**Crystals that contain indium: locating a crystal by its longitudinal speed of sound**

Among 9 crystals that contain indium, I searched for a longitudinal speed of sound of 3.1 km/s within 0.2 km/s, running r2SCAN in VASP 6.6.1 for one candidate at a time.

The volume per atom of each candidate is known from earlier calculations:

| candidate | structure | volume per atom (Å³) |
|---|---|---|
| InTlTe2 | I4/mcm | 34.112 |
| Sc5InN6 | P4/mmm | 11.689 |
| GaInN2 | Pmc2_1 | 13.400 |
| In2AsN | P-4m2 | 21.351 |
| In2CdSe4 | I-4 | 29.399 |
| InBSbP | R3m | 21.924 |
| YAl2InN4 | P2/m | 10.896 |
| In2Ag2Te3Se | C2 | 32.477 |
| AlGaIn2Sb2As2 | Pmm2 | 28.705 |

Previous results for crystals that contain indium say that a larger volume per atom mostly means a lower longitudinal speed of sound, at least within this group. The search relies on that.

I started with Sc5InN6. Result: 9.0 km/s. Too high, so next a crystal with a larger volume per atom: InTlTe2 (34.112 Å³), which gives 2.4 km/s. A straight line through the last two results puts the target at a volume per atom of about 31.734 Å³. The closest remaining candidate is In2Ag2Te3Se (32.477 Å³), which gives 3.3 km/s. That is close enough to 3.1 km/s to be within the tolerance, so this crystal is the one sought.